We look for the pressure at which PbSb2O6 (P-31m) has a mean nearest-neighbour distance of 2.0653 Å, within 0.0010 Å, using PBE in VASP 6.6.1. Keep in mind that runs can be done only at 0, 1.5, 3, 4.5 and 6 GPa.

The search begins with a run at 3 GPa, which gives 2.0765 Å. So far the result is too high, and pressure usually brings the atoms closer together. That points to 4.5 GPa as the next setting. It gives 2.0709 Å.

A straight line through the last two runs reaches the target at about 6.0 GPa. The nearest available setting is 6 GPa, which gives 2.0657 Å. This is within the tolerance, so the search ends here.